Among 14 films that contain magnesium, the search looks for an ionisation energy of 6.6 eV, within 0.1 eV. Each candidate receives its own calculation with r2SCAN in VASP. The geometries rest on a prior relaxation with PBEsol, a different method from the one used for the values.

Each candidate already has a calculated band gap from earlier work, listed here:

\begin{tabular}{lrrr}
\hline
candidate & crystal structure & film & band gap (eV) \\
\hline
Mg3Se2S(100) & I-4m2 & 8.3 Å & 3.5 \\
MgHgTeSe(11-20) & R3m & 8.9 Å & 1.6 \\
MgGeN2(100) & Pna2\_1 & 13.7 Å & 1.8 \\
MgS2(11-20) & R-3m & 7.9 Å & 1.5 \\
CaMg2Bi2(0001) & P-3m1 & 7.6 Å & 1.3 \\
MgO2(11-20) & R-3m & 6.3 Å & 3.0 \\
MgO(110) & rock salt & 4.5 Å & 1.8 \\
MgSiP2(010) & Pna2\_1 & 12.1 Å & 1.9 \\
MgGeO3(001) & C2/c & 10.2 Å & 3.2 \\
MgSnCS(11-20) & R3m & 3.8 Å & 1.1 \\
KMgSb(10-10) & P6\_3mc & 4.2 Å & 1.2 \\
Mg4Sb2O(001) & I4/mmm & 21.6 Å & 0.1 \\
MgHfTiO5(001) & C2/m & 10.1 Å & 2.2 \\
MgCdSeS(11-20) & – & 8 Å, Se at the surface & 2.5 \\
\hline
\end{tabular}

In earlier results for films that contain magnesium, the ionisation energy is mostly higher when the band gap is larger. The candidates are chosen with this in mind.

Starting with MgHfTiO5(001), the search obtains 5.9 eV. Since the value lies below the target, the search picks MgO2(11-20), whose band gap of 3.0 eV is larger. It gives 5.0 eV. MgO2(11-20) moves the result away from the target, which shows that the band gap alone does not decide the outcome. Since the value lies below the target, the search picks Mg3Se2S(100), whose band gap of 3.5 eV is larger. It gives 6.6 eV. This matches the target of 6.6 eV, and the search ends after three runs.